Calculations with r2SCAN+D3(BJ)-ATM in the unnamed plane-wave code are used to determine the pressure at which the band gap of As2H2C9S2Cl2 (P-1) equals 0.903 eV, within a tolerance of 0.004 eV. Each run must use one of the following settings: 0, 0.5, 1 and 2 GPa.

A first calculation is made at 0 GPa. The result is 0.935 eV.

An initial value above the target, obtained at the limit of the range, left settings on only one side to try. Next was 0.5 GPa: 0.927 eV.

According to a straight line through the last two points, the target lies at roughly 2.00 GPa. At 2 GPa, the nearest available setting, the value is 0.846 eV.

The last two runs suggest, by a linear estimate, a setting of about 0.94 GPa. The closest one available is 1 GPa, and it yields 0.905 eV.

Since this is within the tolerance, the search is complete.